Search over biaxial strain in the (001) plane for a target band gap of Ge4Te2SeS (Pm)

Task: find the biaxial strain in the (001) plane at which Ge4Te2SeS (Pm) has a band gap of 0.51 eV (tolerance 0.03 eV). Calculations are run with HSE06 in PySCF 2.15.1. The crystal structures had been relaxed beforehand with r2SCAN+rVV10. The available settings are limited to -2.4, -1.6, -0.8 and 0 %.

Run 1, at 0 %: 0.88 eV. With the first value too high and the first setting already at the edge of the range, all remaining candidates lie on one side. The run at -1.6 % followed, giving 0.51 eV. This meets the target of 0.51 eV within the tolerance. No further runs were made.